The task is to find the strain along [100] under uniaxial stress at which the volume per atom of CuAgAs2S2 (Pmn2_1) reaches 20.68 Å³, to within 0.01 Å³. Calculations with PBEsol in GPAW are used to answer it. The settings that can be calculated are -1.5, -1, -0.5 and 0 %. Values in between cannot be run.

At 0 % the result is 20.76 Å³.

Because stretching a crystal usually gives it more volume, a value that is too high points towards -0.5 %. That setting is run next and yields 20.72 Å³.

On a linear estimate the target lies at roughly -1.00 %, so the next run was at -1 %. It gives 20.68 Å³.

This is within tolerance of the target, so the search ends after three runs.

The following table summarises every run, in the sequence in which each was made.

```
strain (%)  volume per atom (Å³)
0                          20.76
-0.5                       20.72
-1                         20.68
```